The task is to find which of 16 crystals of space group R3m has an elastic constant C33 of 261 GPa, within 8 GPa. The elastic constant C33 is calculated for one candidate at a time with MACE-MPA-0 in MACE. Values of volume per atom for each candidate, from earlier calculations, are listed below.

```
candidate,volume per atom (Å³)
TiNbSiC,13.697
AlGaIn3As5,27.183
Li2CdSi2Sn,20.408
LiGaS2,18.141
Zn5TeSe2S2,23.445
Co2NiCu,11.208
YAlO3,10.296
MnCrTe2,31.866
Al2In3BiAs4,28.617
CuGeAsS,20.661
CuGeBiSe,26.671
Li4InAg2Bi,19.076
KTiPI,27.510
GeSe,23.513
Mg3CdSiSnO8,11.452
AlCoCu2,12.164
```

For crystals of space group R3m, earlier results indicate that a larger volume per atom mostly goes with a lower elastic constant C33. The next candidate is chosen on this basis.

Starting with Al2In3BiAs4, the result is 88 GPa. Since the value is below the target, TiNbSiC is chosen next for its smaller volume per atom of 13.697 Å³. It yields 226 GPa. Below target. Next is Co2NiCu, with a smaller volume per atom (11.208 Å³). Result: 330 GPa. From a straight line through the two most recent results, the target lies at a volume per atom of about 12.859 Å³. The next run is therefore AlCoCu2 (volume per atom 12.164 Å³), giving 260 GPa. The result matches the target, which identifies this crystal as the one sought and ends the search.